At which pressure does the lattice parameter c of CdS (wurtzite) come to 6.635 Å, within 0.006 Å? This question is answered here with PBE+D4 calculations in VASP 6.6.1. Only the settings 0, 1, 2 and 4 GPa were available for the runs.

A first run was made at 0 GPa and gave 6.758 Å. Physics gives a clear hint here: pressure usually shortens the lattice parameters. With the value too high, the next setting to try was 2 GPa, and it produced 6.692 Å.

The last two runs give a straight line that meets the target at roughly 3.7 GPa, and the run at the closest available setting, 4 GPa, gives 6.636 Å. As this falls within the allowed deviation from 6.635 Å, the search stopped here, having taken three runs in total.